### Screening crystals of the WC type by lattice parameter c

We want a crystal with a lattice parameter c of 4.27 Å, to within 0.03 Å, from a list of 10 crystals of the WC type. The calculations, with PET-OMat-S in UPET, go one candidate at a time. The mean atomic mass needs no new calculation, since it is known for every candidate. Here it is.

| candidate | mean atomic mass (u) |
|---|---|
| FeCo | 57.39 |
| AgPt | 151.48 |
| LiHg | 103.77 |
| PtRu | 148.07 |
| WC | 97.93 |
| VAl | 38.96 |
| ZnCo | 62.16 |
| AuPt | 196.03 |
| CuPt | 129.31 |
| AgAu | 152.42 |

In earlier results for crystals of the WC type, the mean atomic mass and the lattice parameter c have mostly risen together, so that a higher mean atomic mass meant a larger lattice parameter c. The search follows this trend.

1. The calculation for AuPt, the first candidate, gives 4.79 Å.
2. To bring the value down toward the target, we take AgPt, with a lower mean atomic mass of 151.48 u. Its result is 4.79 Å.
3. The last result lies above the target, which calls for a lower mean atomic mass. The candidate LiHg, at 103.77 u, yields 4.29 Å.

This result is within the tolerance, and so this crystal is the answer to the search.